The question is which biaxial strain in its plane brings the minimum direct gap of WS2 (single layer) to 1.868 eV, within 0.030 eV. Calculations with HSE06 in Quantum ESPRESSO answer it. Before these calculations, each structure was relaxed with PBEsol. Runs are possible only at 0, +1, +2 and +4 %.

Starting at +2 % yields 2.119 eV.

That is too high. The direction is not yet clear, so a second run follows at +4 %. It gives 1.865 eV. This run, at +4 %, hits the target with 1.865 eV.